### Worked exercise: setting the band gap of Cs3AuTe (P6_3/mmc) through the pressure

For Cs3AuTe (P6_3/mmc), the question was which pressure would bring the band gap to 0.242 eV, within 0.090 eV. Runs with PBE in CP2K were made to settle it. We took the crystal structures as previously relaxed with PBEsol. Runs could be carried out only at 0, 1, 2 and 4 GPa, so the search was restricted to these settings.

At 0 GPa, the first calculation gave 1.999 eV. With the first run at the end of the available range and its result too high, every remaining candidate lay on one side. We took 1 GPa next and obtained 1.819 eV. The direction was right, though the step was too small. A run at 2 GPa, further along, gave 1.367 eV. Treating the last two results as lying on a straight line gave an estimate of about 4.5 GPa, so the next run was made at 4 GPa, yielding 0.212 eV. The result was close enough to 0.242 eV, within the tolerance, and the search stopped here.